The aim here is to find the biaxial strain in the (001) plane for which NbIr2BiS8 (Pmn2_1) has a density of 6.22 g/cm³, within 0.01 g/cm³, using PET-MAD-S 1.6+D3(BJ) calculations in UPET. Runs are limited to -2, -1, 0, +1 and +2 %, and no intermediate settings are available.

A first calculation is made at 0 % and gives 6.37 g/cm³. So far the value is too high. It is known that stretching a crystal usually lowers its density. The search therefore moves to +2 %, which gives 6.22 g/cm³. With this, the target of 6.22 g/cm³ is met within the tolerance, and the search stops here.